**Choice of biaxial strain in the (0001) plane for a required mean nearest-neighbour distance in AlAgO2 (P6_3/mmc)**

We need the biaxial strain in the (0001) plane that brings the mean nearest-neighbour distance of AlAgO2 (P6_3/mmc) to 1.9882 Å, within 0.0008 Å. Runs are made with PBE+D3(BJ) in SIESTA. We can run at 0, +0.5, +1 and +1.5 % and at no other setting.

We begin at 0 % and get 1.9777 Å. The last result was too low. The next step follows because stretching a crystal usually moves its atoms apart. It is +0.5 %, which gives 1.9818 Å. By a straight line through the last two results, the target lies at about +1.28 %. Closest setting: +1.5 %. It gives 1.9901 Å. The target lies between the results at +0.5 % and +1.5 %. Next is +1 %, between them. It gives 1.9860 Å. The search ends without a match. +1 % and +1.5 % are neighbours, and their results bracket 1.9882 Å. Both miss the tolerance. The closest is +1.5 % at 1.9901 Å. Linear interpolation puts the target near +1.27 %.